Calculations with Buckingham in LAMMPS are used to find the pressure at which TiO2 (P4_2/mnm) has a lattice parameter a of 4.485 Å, to within 0.004 Å. No settings other than 0, 3, 6 and 12 GPa were considered in the runs.

Starting at 0 GPa, a value of 4.493 Å is obtained. It is known that pressure usually shortens the lattice parameters. As the current value is too high, 6 GPa is run next and gives 4.456 Å.

As the target falls between the values obtained at 0 GPa and 6 GPa, 3 GPa is chosen next, lying between them. The result is 4.474 Å. No setting meets the target. The neighbouring settings 0 GPa and 3 GPa give results on either side of 4.485 Å, but neither lies within the tolerance. The closer of the two is 0 GPa, with 4.493 Å. Linear interpolation between them reaches the target at about 1.3 GPa.